**Tuning the transverse strain of K2MnS2 (Ibam) by strain along [100] under uniaxial stress**

At what strain along [100] under uniaxial stress is the transverse strain of K2MnS2 (Ibam) equal to 0.288 %, within 0.050 %? PBEsol calculations in GPAW 26.7.0 give the answer. The available settings are -1.5, -0.75, +0.75 and +1.5 %, and no others can be run.

The search starts at +0.75 %, with a result of -0.257 %.

So far the result is too low. Because a crystal that is stretched in one direction usually shrinks across it, the search moves to -0.75 %, which gives 0.263 %.

The result lies within the tolerance, so no further run is needed.